Finding the pressure that gives HfTeSe (C2/m) a target density of states near the Fermi level

Calculations with SCAN+rVV10, done in VASP 6.6.1, are used to find the pressure at which the density of states near the Fermi level of HfTeSe (C2/m) comes to 0.099 states/eV per atom, within a tolerance of 0.004 states/eV per atom. For reference, the available settings are 0, 2, 4 and 6 GPa, and no others.

At 0 GPa, the first calculation yields 0.073 states/eV per atom.
Since the first run already used the outermost setting and fell short, only one side of the range is left to try. With 2 GPa, the value comes out at 0.102 states/eV per atom.
The result meets the target within the tolerance, which ends the search after two runs.
By interpolation, the value would equal 0.099 states/eV per atom at about 1.79 GPa.